The question is at which biaxial strain in the (001) plane the volume per atom of AlAs (zinc blende) reaches 21.568 Å³, within 0.020 Å³. Calculations with GFN1-xTB in tblite 0.8.0 answer it. Only the settings -1.5, -0.75, 0, +0.75 and +1.5 % are available for runs.

The first run, at 0 %, gives 21.708 Å³. It is known that stretching a crystal usually gives it more volume. The value reached so far is too high. The next run therefore uses −0.75 %. Its result is 21.579 Å³. The result matches the target of 21.568 Å³ within the tolerance. The search stops after two runs.